I searched 9 crystals of two elements for an effective hole mass of 0.68 mₑ, allowing 0.01 mₑ either way, calculating one candidate at a time with PBE+D3(BJ) in PySCF. The geometries were relaxed with PBEsol in a separate step before I ran these calculations.

From earlier calculations I already have the minimum direct gap of every candidate. They are listed here:

```
candidate    structure  minimum direct gap (eV)
GaP           wurtzite                      1.4
CdTe       zinc blende                      0.8
AlN           wurtzite                      4.3
AlP           wurtzite                      2.5
InP        zinc blende                      0.6
AlSb       zinc blende                      1.6
InP           wurtzite                      0.7
BP            wurtzite                      2.8
GaN           wurtzite                      1.9
```

For crystals of two elements, the earlier data suggest a pattern: the minimum direct gap and the effective hole mass mostly rise together. So when I needed a larger effective hole mass, I looked at candidates with a larger minimum direct gap.

The first candidate was CdTe. Its effective hole mass came out as 0.16 mₑ. To bring the value up, I turned to a crystal with a larger minimum direct gap. That was AlN, at 4.3 eV, which gave 0.68 mₑ. Since this result is within the tolerance, I stopped here. This is the crystal the search was for.